Our task concerns AlBN2 (P-6m2). We look for the pressure at which its lattice parameter c is 6.331 Å, within 0.050 Å. The calculations use PBE+D3(BJ) and run in Quantum ESPRESSO. Keep in mind that only a few settings are available. They are 0, 1, 2 and 4 GPa.

Let us start with 0 GPa. The result is 6.846 Å.

The current value is too high. Here the physics helps, since pressure usually shortens the lattice parameters. The next setting is therefore 1 GPa. It gives 6.611 Å.

The last two runs define a straight line. That line hits the target near 2.2 GPa. We run at 2 GPa, the nearest setting, and obtain 6.443 Å.

The result got closer to the target. It still has not reached it. We go on to 4 GPa and get 6.202 Å.

Look at 2 GPa and 4 GPa. No other setting lies between them. The target of 6.331 Å falls between their results. But both results miss the tolerance. So the search ends with 2 GPa as the closest, at 6.443 Å. Drawing a straight line between the two results gives about 2.9 GPa.